At which pressure does the minimum direct gap of ZrHfSnO6 (P3m1) reach 3.86 eV, within 0.01 eV? We answer this with calculations using LAK in VASP 6.6.1. The structures used here are not relaxed with the same method. They were relaxed earlier with PBE. Only the following settings can be used in a run: 0, 2.5, 5 and 7.5 GPa.

At 7.5 GPa, the first run gives 3.91 eV. The result of the first run, made at the edge of the range of settings, was above the target. This leaves settings on one side only. Of these, 5 GPa is run next, with the result 3.86 eV. The value is close enough to the target of 3.86 eV, so no further run is needed.